Maximum atomic spin moment of Mn4Zn5Ni (Cmmm) as a function of biaxial strain in the (001) plane

We look for the biaxial strain in the (001) plane that gives Mn4Zn5Ni (Cmmm) a maximum atomic spin moment of 2.717 μB, to within 0.004 μB. Each run is a PBEsol calculation in Quantum ESPRESSO. Only a limited set of settings is available. It consists of 0, +1, +2 and +3 %.

First try: +3 %. This gives 2.862 μB.

At the end of the range, the first run gave a value that is too high. That leaves settings on one side only. Next is +2 %, which gives 2.788 μB.

The linear estimate from the last two runs is +1.0 %. Nearest to that is +1 %, which gives 2.725 μB.

Right direction, too short a step. We go on to 0 % and get 2.715 μB.

This is within the tolerance. The search ends.

Exactly 2.717 μB lies at about +0.20 %, interpolated between runs.